Picking out one of the crystals of three elements by its effective hole mass

The goal is an effective hole mass of 1.396 mₑ, with a tolerance of 0.040 mₑ, among 10 crystals of three elements. We work through them one by one with LDA calculations in GPAW 26.7.0. The structures weren't relaxed again. They had been relaxed with PBE+D3(BJ) before. Earlier calculations give us the band gap for each candidate. They are collected here:

<table>
<tr><th>candidate</th><th>band gap (eV)</th></tr>
<tr><td>Mo2TeSe3 (P-3m1)</td><td>0.393</td></tr>
<tr><td>Li2TeO3 (C2/c)</td><td>3.202</td></tr>
<tr><td>CdSnS2 (R3m)</td><td>0.562</td></tr>
<tr><td>Hf4SeS7 (Pm)</td><td>0.609</td></tr>
<tr><td>GaAgBr4 (C2/m)</td><td>0.811</td></tr>
<tr><td>Ga5InTe6 (Cm)</td><td>0.591</td></tr>
<tr><td>YBiI6 (R3)</td><td>2.670</td></tr>
<tr><td>Al2SeS (P-6m2)</td><td>1.090</td></tr>
<tr><td>WMo4S10 (Cm)</td><td>0.741</td></tr>
<tr><td>Mo2TeSe3 (Pmm2)</td><td>0.632</td></tr>
</table>

For crystals of three elements, the band gap and the effective hole mass have mostly risen together in earlier results: a larger band gap, a larger effective hole mass. That tells us where to look next. First we calculate GaAgBr4. The result is 1.020 mₑ. The value is below the target, so we move to YBiI6, with its larger band gap of 2.670 eV. It gives 1.412 mₑ. This is close enough to the target of 1.396 mₑ, so the search can stop with this crystal.